The strain along [0001] under uniaxial stress is sought at which TiSiC2 (R3m) has a volume per atom of 11.90 Å³ (tolerance 0.01 Å³). Runs are done with PBE in VASP 6.6.1. Runs can only be made at the following settings: -1.6, -0.8, 0, +0.8 and +1.6 %.

Starting at 0 %, the result is 11.85 Å³. The result so far is too low, and stretching a crystal usually gives it more volume. On that basis the search continues with +0.8 %, which returns 11.90 Å³. This is within tolerance of the target, and the search ends.